**Tuning the density of Al3GaSb4 (P-43m) through the share of Sb replaced by As**

At which share of Sb replaced by As does the density of Al3GaSb4 (P-43m) reach 4.08 g/cm³, within 0.02 g/cm³? We answer this with PET-MAD-S 1.6 calculations in UPET. The choice is restricted to the settings 0, 25, 50, 75 and 100 %, since runs are possible at these values only.

At 50 %, the starting point, the result is 4.34 g/cm³. Since the result is too high and the direction is not yet known, a second run at 0 % is needed. It yields 4.50 g/cm³. The last step went the wrong way, so the next run is at 75 %, on the other side. It gives 4.22 g/cm³. The step helped, though not enough. Continuing to 100 % gives 4.08 g/cm³. That is within the tolerance, so the search stops here.